Searching crystals that contain barium for a target formation energy

Target: a formation energy of −1.535 eV/atom, tolerance 0.090 eV/atom, among 12 crystals that contain barium. The calculations use SevenNet-l3i5 in SevenNet and treat one candidate at a time. Earlier calculations give the volume per atom of each candidate:

```json
[
  {"candidate": "Ba3Zr2Te7 (I4/mmm)", "volume per atom (Å³)": 37.3},
  {"candidate": "BaSr3Sn4O12 (Im-3m)", "volume per atom (Å³)": 14.1},
  {"candidate": "BaSrCdP2 (Cmc2_1)", "volume per atom (Å³)": 29.1},
  {"candidate": "Ba2ZrTiO6 (Pmm2)", "volume per atom (Å³)": 14.5},
  {"candidate": "Ba2NbSnO6 (P4/mmm)", "volume per atom (Å³)": 14.7},
  {"candidate": "BaCd2BiSb (P3m1)", "volume per atom (Å³)": 34.9},
  {"candidate": "BaNaZrTaO6 (F-43m)", "volume per atom (Å³)": 14.1},
  {"candidate": "BaSeO4 (F-43m)", "volume per atom (Å³)": 18.9},
  {"candidate": "BaZrAl2S6 (I-42m)", "volume per atom (Å³)": 20.4},
  {"candidate": "BaRu2PbO6 (P4_2/mcm)", "volume per atom (Å³)": 13.1},
  {"candidate": "Ba2ZrTiO6 (P4/mmm)", "volume per atom (Å³)": 14.3},
  {"candidate": "Ba3ZrSn2O9 (P4/mmm)", "volume per atom (Å³)": 14.9}
]
```

Among crystals that contain barium, earlier results show that a larger volume per atom mostly goes with a higher formation energy. This guides the choice.

The first calculation treats Ba3Zr2Te7 and yields −1.246 eV/atom. Since the value is too high, we choose BaCd2BiSb, whose volume per atom is smaller at 34.9 Å³. Its result is −0.501 eV/atom. The result for BaCd2BiSb breaks the expected trend and moves away from the target, so more than the volume per atom counts. Since the value is too high, we choose BaZrAl2S6, whose volume per atom is smaller at 20.4 Å³. Its result is −1.172 eV/atom. That is too high, so the next candidate has a smaller volume per atom: Ba3ZrSn2O9, at 14.9 Å³. It gives −2.541 eV/atom. The linear estimate from the last two results is a volume per atom of about 18.9 Å³. The nearest remaining candidate is BaSeO4, at 18.9 Å³, which gives −1.505 eV/atom. This crystal is the one the search looks for, and the search ends after five runs.